Calculations with HSE06@PBE in GPAW are run on 8 crystals that contain bismuth in turn. The aim is a minimum direct gap of 3.33 eV. The tolerance is 0.10 eV. Before these calculations, the structures had been relaxed with rev-vdW-DF2.

The search uses the known mean atomic mass of each candidate, given below.

```
candidate   structure  mean atomic mass (u)
Bi2TeO2           R3m                   116
GeBiSbTe4      P2_1/m                   131
Ba2TaBiO6        Pmm2                    76
Ca2TaBiO6        Pmm2                    57
AgBiS2           P3m1                    95
AgBiTeCl2        Cmcm                   103
GeBi2Sb2S7       P3m1                    80
Sr2TaBiO6        Pmm2                    66
```

Among crystals that contain bismuth, a higher mean atomic mass mostly goes with a smaller minimum direct gap. The search uses this to choose the next candidate.

1. The first calculation is for AgBiTeCl2. The minimum direct gap is 2.62 eV.
2. The result lies below the target. The search moves to a lower mean atomic mass. The next candidate is AgBiS2, with 95 u. It yields 2.44 eV.
3. The result for AgBiS2 moved away from the target, against the rule of thumb. So the mean atomic mass is not all that counts. The search continues. Since the value is too low, the next crystal needs a lower mean atomic mass. Ba2TaBiO6 has a mean atomic mass of 76 u. Its calculated value is 3.36 eV.

Its result matches the target of 3.33 eV within the tolerance. This crystal is the one sought.